The target is a density of 8.35 g/cm³ ± 0.01 g/cm³ for Li2PtOsO6 (R-3). The required biaxial strain in the (0001) plane is found from PBE runs in VASP 6.6.1. Calculations are available only at -3, -2, -1 and 0 %.

The run at 0 % returns 8.08 g/cm³. The value is too low. Since stretching a crystal usually lowers its density, the next setting is -2 %, which gives 8.26 g/cm³. A linear estimate from the last two runs points to about -3.0 %. We run the nearest setting, -3 %, and obtain 8.35 g/cm³. This meets the target of 8.35 g/cm³ within tolerance, ending the search after three runs.